A survey of crystals of two elements for a prescribed maximum zone-centre phonon frequency without LO shift

Which of 13 crystals of two elements has a maximum zone-centre phonon frequency without LO shift of 686.51 cm⁻¹, to within 20.00 cm⁻¹? To answer this, the maximum zone-centre phonon frequency without LO shift is calculated with PBEsol in ABINIT 10.8.3 for one candidate at a time. The table below lists the mean nearest-neighbour distance of each candidate, taken from earlier calculations.

```
candidate    structure  mean nearest-neighbour distance (Å)
MgSe         rock salt                               2.7255
HgS        zinc blende                               2.5499
MgB2            P6/mmm                               2.0097
CsAu         CsCl type                               3.6138
YRh          CsCl type                               2.9308
ZnTe            P6_222                               2.6641
WMo          CsCl type                               2.7226
ZnSe       zinc blende                               2.4400
KBr          CsCl type                               3.4055
Al2Ru           I4/mmm                               2.5863
AlAs       zinc blende                               2.4571
ZrH2            I4/mmm                               2.0653
TiRu         CsCl type                               2.6405
```

In earlier results for crystals of two elements, the mean nearest-neighbour distance and the maximum zone-centre phonon frequency without LO shift mostly move in opposite directions, those with a larger mean nearest-neighbour distance having a lower maximum zone-centre phonon frequency without LO shift. This serves as a guide to the choice.

The search begins with AlAs, whose maximum zone-centre phonon frequency without LO shift is calculated to be 353.80 cm⁻¹. To raise the result, the search moves to a smaller mean nearest-neighbour distance, selecting MgB2 (2.0097 Å). The value obtained is 690.81 cm⁻¹. This crystal thus satisfies the criterion, and the search ends here.